### Screening crystals that contain magnesium for a chosen band gap

One at a time, 15 crystals that contain magnesium are calculated with PBE0@PBE in GPAW until one has a band gap of 2.8 eV, within 0.1 eV. The structures were relaxed beforehand with PBE.

Each candidate comes with a known mean atomic mass, listed below.

| candidate | mean atomic mass (u) |
|---|---|
| Mg2Al2O5 (P-1) | 20.29 |
| MgZn6O7 (Cm) | 37.76 |
| Mg9ZnCd2O12 (C2/m) | 29.21 |
| MgSiGeSnN4 (P1) | 37.47 |
| BaMg2Sb2 (P-3m1) | 85.89 |
| Y4MgZnSe8 (F-43m) | 76.93 |
| MgZnO2 (C2/m) | 30.42 |
| CaMgTeSe (R3m) | 67.74 |
| Mg3Cd3Se5S (P31m) | 69.76 |
| CaMgF4 (Cmc2_1) | 23.40 |
| MgZnSiSnO6 (R3) | 33.25 |
| MgZnCd2O4 (Cm) | 47.31 |
| Mg3Zn2O5 (Immm) | 28.37 |
| MgCdS2 (P3m1) | 50.21 |
| MgCdO2 (Cm) | 42.18 |

The choice is guided by earlier results for crystals that contain magnesium: where the mean atomic mass is higher, values of band gap are mostly lower.

The search starts with MgCdS2: 3.6 eV. The value is too high, so CaMgTeSe is tried next for its higher mean atomic mass of 67.74 u. It gives 3.3 eV. This is above the target. A candidate with a higher mean atomic mass should help, and Mg3Cd3Se5S has one, at 69.76 u. Its result is 2.8 eV. The search therefore ends here with the crystal sought.